A search over the strain along [100] under uniaxial stress for a given volume per atom of ZrHfCN (Cm)

For ZrHfCN (Cm), the question was which strain along [100] under uniaxial stress would bring the volume per atom to 11.86 Å³, within 0.01 Å³. Runs with LDA in Quantum ESPRESSO were made to settle it. Calculations were limited to the settings -1.6, -0.8, 0, +0.8 and +1.6 %.

Starting at 0 %, we found 11.81 Å³.

At this stage the value was too low. It is known that stretching a crystal usually gives it more volume. The search therefore continued with +1.6 %, and the result was 11.91 Å³.

Treating the last two results as lying on a straight line gave an estimate of about +0.80 %, so the next run was made at +0.8 %, yielding 11.86 Å³.

With the result inside the tolerance around the target of 11.86 Å³, the search finished after three runs.